# Selecting from crystals that contain iridium by transverse speed of sound

Which of 10 crystals that contain iridium reaches a transverse speed of sound of 2.68 km/s, within 0.04 km/s? To answer this, the transverse speed of sound is computed with MACE-MPA-0 in MACE for one candidate at a time. For each candidate, the volume per atom is known from previous calculations. The values are as follows.

```
candidate,structure,volume per atom (Å³)
TiIrRuW,P4mm,15.0
Hf2NiIr,P4/mmm,17.0
TiIrO4,Cmmm,11.1
RhIrW6,Pm-3,15.3
PtIr9,P-6m2,14.6
LiCuIr2O6,R3,10.3
In3Ir2,P-3m1,20.0
TaIr2MoSi2,Pmn2_1,14.4
NiIr3,Cu3Au type,13.8
Ta6RhIr,Pm-3,17.0
```

Since, among crystals that contain iridium, the transverse speed of sound has mostly been lower where the volume per atom is larger, the workflow takes this into account when choosing the next candidate.

The search starts with TiIrO4, and the calculation gives 3.07 km/s. With the last result too high, NiIr3 is chosen next for its larger volume per atom of 13.8 Å³. Its calculation gives 2.94 km/s. Following a straight line through the previous two results, the target should lie at a volume per atom near 19.2 Å³. Of the crystals not yet calculated, In3Ir2 (20.0 Å³) is closest, giving 1.98 km/s. Drawing a straight line through the two most recent results places the target near a volume per atom of 15.5 Å³. The nearest remaining crystal is RhIrW6, at 15.3 Å³, which yields 2.35 km/s. With the last result too low, TaIr2MoSi2 is chosen next for its smaller volume per atom of 14.4 Å³. Its calculation gives 2.57 km/s. The search ends here without a match. Taken together, the results so far and the rule that guided the search place the wanted crystal at a volume per atom between 13.8 Å³ and 14.4 Å³, yet none of the untried candidates falls in that range. The closest result came from TaIr2MoSi2, at 2.57 km/s.